# Which share of Nb replaced by Ta gives HfNb3O8 (Pmmm) the required formation energy

We search for the share of Nb replaced by Ta that brings the formation energy of HfNb3O8 (Pmmm) to -2.828 eV/atom within 0.006 eV/atom, using SevenNet-0 in SevenNet. The available runs cover 0, 33.3, 66.7 and 100 % and no settings in between.

At 33.3 %, the first run yields -2.746 eV/atom. That is too high, and one run does not show which way to go, so the second run uses 100 %. It gives -2.826 eV/atom. This is close enough to -2.828 eV/atom to meet the tolerance, so no further runs follow.